The aim is to find the biaxial strain in the (110) plane at which Si3N4 (I-43d) has a volume per atom of 9.426 Å³, within 0.030 Å³. Method: PBEsol in VASP 6.6.1. The search is limited to -4.5, -3, -1.5 and 0 %, as runs at other settings are not possible.

Starting at −4.5 % gives 8.994 Å³. So far the result is too low. Because stretching a crystal usually gives it more volume, the search moves to −3 %, which gives 9.200 Å³. A straight line through the two latest runs points to about −1.4 %. The run at −1.5 %, closest to it, gives 9.407 Å³. This meets the target of 9.426 Å³ within the tolerance, and the search ends after three runs.

The runs, in the order in which they were carried out, are as follows.

| strain (%) | volume per atom (Å³) |
|---|---|
| −4.5 | 8.994 |
| −3 | 9.200 |
| −1.5 | 9.407 |